For Li2S (antifluorite), the question is at which biaxial strain in the plane normal to [111] the volume per atom reaches 14.69 Å³, within 0.02 Å³. Calculations with PBEsol in the unnamed code answer it one run at a time. It helps to keep in mind that the calculations cover just -1.67, -1.25, -0.42 and 0 %, and nothing beyond these settings.

Starting at -1.25 %, the calculation returns 14.78 Å³.

It is known that stretching a crystal usually gives it more volume. Because the result obtained so far is too high, the next run uses -1.67 %, and it yields 14.68 Å³.

This result is within the tolerance, which brings the search to an end.

The runs also allow an interpolated estimate: exactly 14.69 Å³ at about -1.628 %.